The search concerned 13 crystals with the wurtzite structure. A minimum optical phonon frequency of 86.8 cm⁻¹, with a tolerance of 10.0 cm⁻¹, was to be found, and the candidates were calculated one at a time at the PET-OMAD-S level with UPET.

The table below gives the volume per atom of each candidate, as obtained in earlier calculations.

```
candidate  volume per atom (Å³)
BN                        5.874
CdO                      16.180
CdS                      24.753
MgO                      11.897
CdTe                     34.269
CdSe                     28.156
GaP                      20.104
GaAs                     22.709
BeO                       6.877
GeSn                     28.498
ZnS                      19.227
LiI                      31.769
SnC                      15.944
```

Earlier results for crystals with the wurtzite structure show that those with a larger volume per atom mostly have a lower minimum optical phonon frequency. This is used to guide the choice of candidates.

The first candidate was CdS, for which a minimum optical phonon frequency of 41.0 cm⁻¹ was obtained. Since the last result was too low, a candidate with a smaller volume per atom was taken. For GaP (20.104 Å³), 69.2 cm⁻¹ was obtained. A linear estimate from the last two results indicated a volume per atom of about 17.202 Å³. The nearest remaining candidate, CdO (16.180 Å³), yielded 48.2 cm⁻¹. Against expectation, the value for CdO lies further from the target. Evidently the volume per atom does not determine the outcome alone. The search was continued. A result below the target was obtained, so MgO was selected, having a smaller volume per atom of 11.897 Å³. The calculation gave 185.5 cm⁻¹. A linear estimate from the last two results placed the target at a volume per atom of about 14.976 Å³. The nearest candidate left was SnC (15.944 Å³), which gave 90.1 cm⁻¹. The target of 86.8 cm⁻¹ is met by SnC, with 90.1 cm⁻¹. The search required five runs.